Among 11 crystals of space group R3, one with a band gap of 2.58 eV (within 0.20 eV) is sought. Candidates are calculated one after the other with PBEsol in Quantum ESPRESSO 7.5.

Already known for each candidate is the mean atomic mass, as listed here:

| candidate | mean atomic mass (u) |
|---|---|
| Sc3SbO6 | 35.3 |
| AlGa3O6 | 33.2 |
| Ti2FeRuO6 | 34.9 |
| Li2ZnCdF6 | 30.6 |
| VCr2AlSe6 | 65.6 |
| TaWMoN3 | 83.8 |
| LaScAl2O6 | 33.4 |
| Ga3SbN2 | 59.8 |
| CoSnBi2O6 | 69.2 |
| Ti3GaO6 | 30.9 |
| Sc3AlO6 | 25.8 |

The choice was guided by a trend seen in earlier results for crystals of space group R3: a higher mean atomic mass mostly comes with a smaller band gap.

The search begins with Ga3SbN2. Its band gap comes out as 0.00 eV. Too low a value is obtained, so the search moves to a lower mean atomic mass. LaScAl2O6, at 33.4 u, gives 4.49 eV. This is too high, so a crystal with a higher mean atomic mass is taken next: Sc3SbO6, with a mean atomic mass of 35.3 u. It gives 2.61 eV. The search therefore stops here, since this is the crystal that was sought.